Goal: find the biaxial strain in the (0001) plane that brings the mean nearest-neighbour distance of MoTeSe (P-6m2) to 2.6139 Å within 0.0010 Å, using r2SCAN+D3(BJ) calculations in the unnamed plane-wave code. My runs are limited to -4.5, -3, -1.5 and 0 %.

The first run, at 0 %, gives 2.6241 Å. It is known that stretching a crystal usually moves its atoms apart. The value I have is too high, so I stepped to -3 % on the appropriate side and obtained 2.6055 Å. From the last two runs, a linear estimate points to about -1.6 %, so I chose -1.5 % as the nearest available setting. It gives 2.6143 Å. This is close enough to the target of 2.6139 Å, and the search ends after three runs.